## Search over biaxial strain in the (0001) plane for a target in-plane stress in Si2GeSn (P3m1)

This section determines the biaxial strain in the (0001) plane that gives Si2GeSn (P3m1) an in-plane stress of -2.338 GPa, within 0.200 GPa, from SevenNet-0 calculations in SevenNet. The available settings are limited to -2, -1, +1 and +2 %.

At +2 %, the first calculation yields 1.974 GPa. So far the result is too high. From physics, more stretching needs more tensile stress. This points to -1 %, and the run gives -1.125 GPa. A linear estimate from the last two runs places the target near -2.2 %. We run the closest available setting, -2 %, and obtain -2.329 GPa. The search therefore ends after three runs, since the result falls within the tolerance.